Screening crystals of two elements for a chosen minimum direct gap

We seek a crystal among 11 crystals of two elements with a minimum direct gap of 1.56 eV, within 0.10 eV. The minimum direct gap is computed for one candidate at a time. The calculations use SCAN in GPAW 26.7.0. The geometry of each crystal was first relaxed with rev-vdW-DF2. The table below lists the known mean atomic mass of each candidate.

| candidate | mean atomic mass (u) |
|---|---|
| PbSe (rock salt) | 143.09 |
| PtS2 (CdI2 type) | 86.40 |
| MoS2 (P6_3/mmc) | 53.36 |
| GeS (Pnma) | 52.34 |
| MoSe2 (P6_3/mmc) | 84.63 |
| WS2 (P6_3/mmc) | 82.65 |
| SiC (wurtzite) | 20.05 |
| BN (P6_3/mmc) | 12.41 |
| PbSe (P6_3/mmc) | 143.09 |
| SnO (P4/nmm) | 67.35 |
| PbSe (Cmcm) | 143.09 |

We limit the rule to crystals of two elements. For these, earlier results show that a higher mean atomic mass mostly means a smaller minimum direct gap. The next candidate is chosen accordingly.

First candidate: BN, with a minimum direct gap of 4.04 eV.

Too high. The next candidate needs a higher mean atomic mass. We take PtS2, at 86.40 u. The result is 0.96 eV.

The last two results define a straight line. It reaches the target at a mean atomic mass of roughly 71.99 u. The nearest candidate left is SnO, at 67.35 u, which gives 2.26 eV.

Draw a straight line through the last two points. It meets the target near a mean atomic mass of 77.61 u. WS2 is closest, at 82.65 u, and yields 1.84 eV.

The linear estimate from the last two results is a mean atomic mass of about 92.85 u. The closest remaining candidate is MoSe2, with 84.63 u. Its result is 1.50 eV.

This matches the target of 1.56 eV. The crystal sought is found after five runs.